We determine the strain along [100] under uniaxial stress at which RuTe2 (Pnnm) attains a density of 8.47 g/cm³ to within 0.01 g/cm³, using PET-MAD-S 1.6 in UPET. The accessible settings are restricted to 0, +1.2, +2.4 and +3.6 %.

At 0 %, the initial calculation yields 8.54 g/cm³. +1.2 % is chosen next because the value is too high and stretching a crystal usually lowers its density. This run gives 8.49 g/cm³. The last step went in the right direction but not far enough, so +2.4 % is next. It gives 8.44 g/cm³. The target of 8.47 g/cm³ is bracketed by the neighbouring settings +1.2 % and +2.4 %, and no setting lies in between. Of the two, +1.2 % comes closer with 8.49 g/cm³, still outside the tolerance. Linear interpolation suggests about +1.7 %.